Determination of the strain along [001] under uniaxial stress that gave BaSrZr2O6 (Amm2) the wanted effective hole mass

The task was to find the strain along [001] under uniaxial stress at which the effective hole mass of BaSrZr2O6 (Amm2) reached 1.23 mₑ, within 0.01 mₑ. This was determined with LDA calculations in SIESTA. The crystal structures had been relaxed with PBEsol beforehand. Only the settings -2.4, -1.2, 0, +1.2 and +2.4 % were available for runs.

At 0 %, the initial run yielded 1.27 mₑ. The first value was above the target. A probe at +2.4 % was made next and yielded 1.43 mₑ.

The last step went the wrong way, so the next run was at -1.2 %, on the other side. It gave 1.23 mₑ. That value lay within the tolerance, and the search was closed.